This search sought the biaxial strain in the (001) plane giving Ti5NiPd2Si8 (Pm) a volume per atom of 14.40 Å³, within 0.03 Å³. All runs used PET-OMat-S with UPET. Runs were possible only at -2, -1, 0, +1 and +2 %.

At 0 %, the first run gave 14.57 Å³. The last value came out too high. As stretching a crystal usually gives it more volume, the appropriate side was clear, and −1 % produced 14.39 Å³. As this lay within the tolerance, the search stopped here, having used two runs.